## Memo: Young's modulus requirement and candidate selection among crystals of space group P-42_1m

Using MACE with MACE-MPA-0, 11 crystals of space group P-42_1m are screened one at a time for a Young's modulus of 199 GPa, within 8 GPa.

Below are the candidates with their volume per atom, obtained in earlier calculations.

```
candidate,volume per atom (Å³)
NbVO4,11.655
La2Si3N4O3,13.076
IrRuO4,11.034
TiNbO4,11.527
TiSiO4,9.211
TaNbO4,12.117
RuPbO4,12.974
MgBi2O6,13.819
TiRuO4,10.820
SnSiO4,10.174
Lu2Si3N4O3,11.585
```

Among crystals of space group P-42_1m, a larger volume per atom has mostly gone with a lower Young's modulus in earlier results, and the search uses this as a guide.

Run 1: NbVO4, with 210 GPa. Too high. Moving to a larger volume per atom, the next candidate is TaNbO4 (12.117 Å³), which gives 201 GPa. This is the crystal the search was looking for, so it ends here.